At what pressure does the density of FeS2 (Pnnm) reach 5.531 g/cm³, within 0.020 g/cm³? Calculations with PET-OMAD-S in UPET 0.3.1 answer the question. Runs were possible at a fixed set of values, namely 0, 5, 10 and 15 GPa.

A first run at 0 GPa returns 5.109 g/cm³.

The result is too low. Basic physics says that pressure raises the density. This makes 5 GPa the sensible next setting. It returns 5.260 g/cm³.

By a linear estimate, the target lies near 14.0 GPa. The next run uses the closest setting, 15 GPa. It returns 5.537 g/cm³.

That counts as a match for 5.531 g/cm³. The search stops after three runs.